The task: find the share of Co replaced by Pd at which Co4Ag5Sn3 (P3m1) has a net spin moment per atom of 0.393 μB, give or take 0.010 μB. Calculations with PBE, run in SIESTA, will answer it. One detail to keep in mind is that the crystal structures were relaxed with PBEsol before these calculations were made. Keep in mind that runs can only be done at the following settings: 0, 25, 50 and 75 %.

Our first try is at 50 %, and it gives 0.253 μB. Since the result is too low and a single run cannot show the direction, we try 75 % next, which gives 0.159 μB. The result got worse, which means the direction was wrong. A run at 25 %, on the other side, gives 0.346 μB. Right direction, not far enough. So the next setting is 0 %, and the result is 0.391 μB. Since this lies within the tolerance, no further runs are needed.

To keep track of what we did, the next table gathers each run in the order it was made.

```
share replaced (%)  net moment per atom (μB)
50                                     0.253
75                                     0.159
25                                     0.346
0                                      0.391
```